Target: an effective hole mass of 0.60 mₑ, within 0.03 mₑ. Candidates: 11 crystals of three elements. Method: PBE in Elk 10.4.9, one crystal per run.

Previous calculations provide the band gap for every candidate:

```
candidate	structure	band gap (eV)
NaLiSe	half-Heusler	2.50
BaCd2P2	P-3m1	0.74
ScInN2	R-3m	1.87
LiZnP	half-Heusler	1.34
Al4As3P	P-43m	1.39
YAgSe2	P3m1	0.84
NaLiS2	P6_3/mmc	0.88
HfSn3C4	P-43m	1.82
GaBiO3	R-3c	2.45
TiSiC2	P6_3mc	1.03
LiAlO2	R-3m	6.18
```

For crystals of three elements, previous results indicate that the effective hole mass mostly rises with the band gap: a larger band gap tends to mean a larger effective hole mass. The choice of candidate follows this trend.

1. The first candidate is LiAlO2, and its effective hole mass comes out at 1.78 mₑ.
2. To bring the value down toward the target, we try a smaller band gap. GaBiO3, at 2.45 eV, gives 1.02 mₑ.
3. Too high. We move to a crystal with a smaller band gap, namely TiSiC2 (1.03 eV), which gives 0.59 mₑ.

That meets the requirement, and this crystal is the one the search was after. The search took three runs.